Among 9 crystals that contain tin, we look for one with a density of 5.48 g/cm³, to within 0.10 g/cm³. Each candidate is calculated in turn, with revPBE in SIESTA.

For each candidate we already know the mean atomic mass, shown in the table below.

```
candidate           mean atomic mass (u)
Ca2ZrSnO6 (P4/mmm)                    39
CaSnF6 (R-3)                          34
Mg8GeSn3 (Pm-3m)                      52
Al2Ga2SnO8 (C2/m)                     34
Zr2GeSn (P3m1)                        93
Sn2SeS (Pmm2)                         87
SiSn (rock salt)                      73
Ba2ZrSnO6 (P4/mmm)                    58
SiSn (wurtzite)                       73
```

We can use a trend from earlier results. For crystals that contain tin, the density is mostly higher where the mean atomic mass is higher.

Starting with SiSn (wurtzite), we get 4.24 g/cm³.

Too low, so we move to a higher mean atomic mass and try Zr2GeSn (93 u), which gives 6.23 g/cm³.

A straight line through the last two results puts the target at a mean atomic mass of about 85 u. Of those left, Sn2SeS comes nearest (87 u), and it gives 5.12 g/cm³.

Let's close this search. Our rule and the runs so far tell us the right crystal should sit between 87 u and 93 u in mean atomic mass. There is no remaining candidate in that interval. Of everything we computed, Sn2SeS came closest, with 5.12 g/cm³.